The question is at what biaxial strain in the (001) plane the mean nearest-neighbour distance of TaSiAs (P4/nmm) reaches 2.6009 Å, to within 0.0010 Å. It is answered by calculations with r2SCAN in VASP 6.6.1. We can run at -0.5, 0, +0.5 and +1 % and at no other settings.

A first calculation at 0 % comes out at 2.6094 Å. Because stretching a crystal usually moves its atoms apart, and the current value is too high, −0.5 % is the setting to try next. It gives 2.6014 Å. That is within the tolerance of the target, so the search stops here after two runs.